We ask at which strain along [010] under uniaxial stress the uniaxial stress of ZrTiO4 (P2_1) reaches 8.6 GPa, within 0.9 GPa. LDA calculations in VASP answer this. Calculations are available only at -3, -1.5, +1.5 and +3 %.

A first run at +1.5 % yields 4.5 GPa. The value so far is too low. Since more stretching needs more tensile stress, the next run uses +3 %. It gives 8.9 GPa. This is within the tolerance of the target, so the search stops.